The density of Be (hcp) depends on the pressure. We look for the setting that gives 1.989 g/cm³, within 0.004 g/cm³. Each run uses PET-OMAD-S in UPET. We can run the calculation only at 0, 1.5, 3, 4.5 and 6 GPa.

Run one uses 0 GPa and yields 1.913 g/cm³. Physics points the way here: pressure raises the density. With the value too low, we pick 3 GPa. The result is 1.959 g/cm³. Fit a straight line to the last two points. It predicts the target at about 5.0 GPa. At 4.5 GPa, the nearest setting, we obtain 1.980 g/cm³. The value moves toward the target but stops short. We push on to 6 GPa. This gives 2.001 g/cm³. Two neighbouring settings, 4.5 GPa and 6 GPa, enclose the target of 1.989 g/cm³. Still, both results miss the tolerance, and no setting lies between them. We take 4.5 GPa as the closest, at 1.980 g/cm³. The straight-line estimate for the target is about 5.1 GPa.